The aim is to find, among 12 crystals that contain cobalt, one whose density of states near the Fermi level is 0.57 states/eV per atom within 0.02 states/eV per atom. Candidates are done one at a time, with PBEsol in Quantum ESPRESSO 7.5.

For each candidate, the mean nearest-neighbour distance is already known from earlier calculations. The values follow.

```
candidate  structure  mean nearest-neighbour distance (Å)
CoRuSiGe        P2_1                                 2.36
CoNiSi2       Pmc2_1                                 2.25
Fe3CoCuPd       Amm2                                 2.49
Co4Ru2WMo       Amm2                                 2.52
Co2Cu3          Immm                                 2.40
FeCoPt          Imm2                                 2.55
AlGaCo2      Heusler                                 2.45
LiCo2Ge      Heusler                                 2.39
FeCo5           P2/m                                 2.45
TaCo6Mo       P4/mmm                                 2.49
CoNiPdPt        Pmmm                                 2.60
LaHfCoAu        Amm2                                 2.57
```

In crystals that contain cobalt, mean nearest-neighbour distance and density of states near the Fermi level mostly rise together, according to earlier results. So a larger mean nearest-neighbour distance points to a higher density of states near the Fermi level. This guides the choice.

The search starts with Co2Cu3. The result is 1.04 states/eV per atom. The value is too high. So the next pick is CoNiSi2, whose mean nearest-neighbour distance is smaller, at 2.25 Å. It gives 0.33 states/eV per atom. The value is too low. So the next pick is CoRuSiGe, whose mean nearest-neighbour distance is larger, at 2.36 Å. It gives 0.48 states/eV per atom. The result lies below the target. Next is LiCo2Ge, with a larger mean nearest-neighbour distance of 2.39 Å. It gives 0.59 states/eV per atom. This is the crystal that was sought. The search ends.